NbWO4 (Cmmm): finding the strain along [010] under uniaxial stress that gives the wanted volume per atom

At which strain along [010] under uniaxial stress does the volume per atom of NbWO4 (Cmmm) come to 11.36 Å³, within 0.01 Å³? We run PET-OMAD-S calculations in UPET to find out. We restrict the search to -0.8, 0, +0.8 and +1.6 %, since the setup allows runs at these settings only.

We begin with a run at +0.8 %, which gives 11.38 Å³. The result so far is too high. Since stretching a crystal usually gives it more volume, the search moves to -0.8 %, which gives 11.26 Å³.

We now know the target lies between -0.8 % and +0.8 %. A run at 0 %, in between, gives 11.32 Å³. Neither 0 % nor +0.8 % reaches the tolerance, although 11.36 Å³ lies between their results. The search therefore stops with +0.8 % as the nearest setting, giving 11.38 Å³, and estimates by a straight line that the target falls at about +0.53 %.